This section shows how to search a set of 10 crystals that contain hafnium for a band gap of 3.795 eV, within 0.200 eV. The band gap of each candidate is calculated in turn with vdW-DF-cx in SIESTA 5.4.2.

For each candidate, the formation energy is known from earlier calculations and is shown below.

| candidate | formation energy (eV/atom) |
|---|---|
| HfTi2MoN4 (P3m1) | −1.6929 |
| HfNbTe3S (P3m1) | −0.7857 |
| HfSnS4 (C2/m) | −1.1439 |
| HfGeSn2O8 (Immm) | −2.2233 |
| ZrHf3Si3Ge (Pm) | −0.8464 |
| HfNiGe (half-Heusler) | −0.7553 |
| ZrHfO4 (I4_1/a) | −3.7130 |
| ZrHfO4 (P-4m2) | −3.7128 |
| HfTi3Si4 (Pm) | −0.8189 |
| HfPbN2 (P4/nmm) | −1.0665 |

Within crystals that contain hafnium, earlier results show that the band gap is mostly smaller when the formation energy is higher. This observation guides the choice that follows. A first calculation is made for HfTi3Si4. The result is 0.000 eV. We are below the target, so we look for a lower formation energy. The choice falls on ZrHfO4 (P-4m2), with −3.7128 eV/atom, which gives 4.157 eV. We are above the target, so we look for a higher formation energy. The choice falls on HfGeSn2O8, with −2.2233 eV/atom, which gives 0.971 eV. After three runs, the search can be brought to a close. The results so far, read together with the guiding rule, place the formation energy of the wanted crystal between −3.7128 eV/atom and −2.2233 eV/atom. None of the candidates not yet tried lies in this interval. The nearest value obtained was that of ZrHfO4 (P-4m2), at 4.157 eV.